### Share of S replaced by Te as a control on the density of LaSO (Cmce)

We ask at which share of S replaced by Te the density of LaSO (Cmce) reaches 5.312 g/cm³, within 0.070 g/cm³, and answer this with MACE-MPA-0 calculations in MACE 0.3.16. No settings other than 0, 25, 50, 75 and 100 % were considered in the runs.

Starting at 100 %, the result is 6.704 g/cm³. A value that is too high at the very end of the range leaves only one direction open. The search accordingly moves to 75 %, where the result is 6.358 g/cm³. That moved toward the target without reaching it. Continuing in the same direction to 25 % gives 5.663 g/cm³. The value approached the target but did not reach it. Moving on to 0 %, the result is 5.267 g/cm³. The value falls within the tolerance, and the search stops here, having used four runs.